We searched among 11 crystals that contain nitrogen for one with a minimum direct gap of 1.681 eV, within 0.100 eV, calculating the minimum direct gap of one candidate at a time with HSE06 in the unnamed code. The calculations started from structures that had been relaxed with PBEsol.

We already had the mean atomic mass for all candidates, as shown in the table.

| candidate | structure | mean atomic mass (u) |
|---|---|---|
| AlGaIn2N4 | P2_1 | 47.80 |
| GeSn2N4 | P2_1/m | 52.30 |
| Sc3In2N5 | Immm | 43.45 |
| Y3ScAl4In4N12 | P3m1 | 43.62 |
| Sr6CSN2 | P4/mmm | 59.78 |
| AlIn3N4 | R3m | 53.43 |
| ZrTlCuN2 | P-4m2 | 77.43 |
| ScGa2B3N6 | Cm | 25.07 |
| Li2SeC2SN2 | Pm | 22.12 |
| AgH2N | I-4 | 30.97 |
| Sc4InN5 | I4/m | 36.47 |

Earlier data on crystals that contain nitrogen showed a higher mean atomic mass mostly paired with a smaller minimum direct gap. The next candidate was chosen with this in mind.

For the first candidate, AlIn3N4, the calculation gave 1.109 eV.

Since the value was below the target, the search moved to a lower mean atomic mass with AlGaIn2N4, at 47.80 u, which gave 1.914 eV.

Drawing a straight line through the last two results, we estimated that the target lay at a mean atomic mass of about 49.43 u. The closest remaining candidate was GeSn2N4 (52.30 u), which gave 1.873 eV.

After three runs, the search was stopped. The results gathered and the guiding rule placed the mean atomic mass of the wanted crystal between 52.30 u and 53.43 u, but no remaining candidate had a value there. Of the crystals computed, GeSn2N4 came closest, with 1.873 eV.